The task is to find the thickness of a film with (11-20) faces that brings the mean nearest-neighbour distance of InAgO2 (R-3m) to 2.1001 Å within 0.0020 Å. I use PET-OMat-S in UPET 0.3.1 for each run. Runs are only possible at 4.9, 6.6, 8.2 and 9.8 Å.

Starting at 6.6 Å, I get 2.0865 Å. This is too low, and one run does not tell me which way to go, so I try 4.9 Å. It gives 2.0671 Å. The direction was wrong, so my next run is at 9.8 Å, on the opposite side, giving 2.0992 Å. This satisfies the tolerance, so no further run is needed.